# Setting the in-plane stress of ZrHfO4 (I4_1/a) through the biaxial strain in the (001) plane

Which biaxial strain in the (001) plane brings the in-plane stress of ZrHfO4 (I4_1/a) to 2.60 GPa? We accept anything within 0.50 GPa. To find out, we run MACE-MPA-0 in MACE. The catch is that runs exist for -1, -0.5, +0.5 and +1 % and for nothing in between.

The first run is at +1 %. It gives 5.23 GPa. The value came out too high. What we know is that more stretching needs more tensile stress. So −0.5 % is the sensible next step. It gives −2.74 GPa. Use the last two points for a linear estimate. That gives about +0.51 %. The available setting nearest to it is +0.5 %, with 2.65 GPa. This meets the target 2.60 GPa within the tolerance. No more runs are needed.